# Target minimum optical phonon frequency for Sc2BC2 (I4/mmm): scan of biaxial strain in the (001) plane

The minimum optical phonon frequency of Sc2BC2 (I4/mmm) is to reach 205 cm⁻¹ within 1 cm⁻¹. The biaxial strain in the (001) plane needed is found by calculations with PBEsol in VASP. Runs are possible only at -0.75, 0, +0.75 and +1.5 %.

The first run, at 0 %, gives 211 cm⁻¹. Too high. One run does not show which way to go, so a second run at +0.75 %: 209 cm⁻¹. Correct direction but too small a step. Run at +1.5 % gives 206 cm⁻¹. The search is complete after three runs, as this result lies within tolerance.